# Screening crystals of space group I-4 for a wanted value of formation energy

Problem: which of 10 crystals of space group I-4 has a formation energy of -0.811 eV/atom, within 0.090 eV/atom? I calculate the formation energy with SevenNet-0+D3(BJ) in SevenNet, one candidate at a time.

Earlier calculations give the volume per atom of each candidate, as listed below.

| candidate | volume per atom (Å³) |
|---|---|
| BPO4 | 10.586 |
| ZrTiGe2O8 | 10.148 |
| ZrHfSi2O8 | 9.826 |
| In2HgS4 | 25.490 |
| Li2GePbS4 | 22.935 |
| Li2GePbSe4 | 26.626 |
| BPS4 | 18.257 |
| ZrHfGeSnO8 | 11.095 |
| ZrHfGe2O8 | 10.515 |
| MgCdGe2As4 | 24.895 |

I choose using a trend from earlier results for crystals of space group I-4: where the volume per atom is larger, the formation energy is mostly higher as well.

I start with In2HgS4, whose formation energy comes out as -0.534 eV/atom.

Too high. I move to a smaller volume per atom and choose Li2GePbS4 (22.935 Å³), which gives -0.852 eV/atom.

With -0.852 eV/atom, Li2GePbS4 is close enough to -0.811 eV/atom. The search took two runs.